# CrSi2 (P6_222): adjusting the pressure to obtain a set mean nearest-neighbour distance

Using rSCAN in VASP, we searched for the pressure at which the mean nearest-neighbour distance of CrSi2 (P6_222) came to 2.4488 Å, within 0.0008 Å. Calculations could be done only for the settings 0, 1.5, 3 and 4.5 GPa, and no values between or beyond these were available.

The first run, at 0 GPa, gave 2.4539 Å. At this point the value was too high. From physics, pressure usually brings the atoms closer together. Following this, 1.5 GPa was run next and gave 2.4487 Å. Since this lay within the tolerance, no further runs were needed, and two runs had been made in total. By interpolating between the runs, I estimated that exactly 2.4488 Å would be reached at about 1.47 GPa.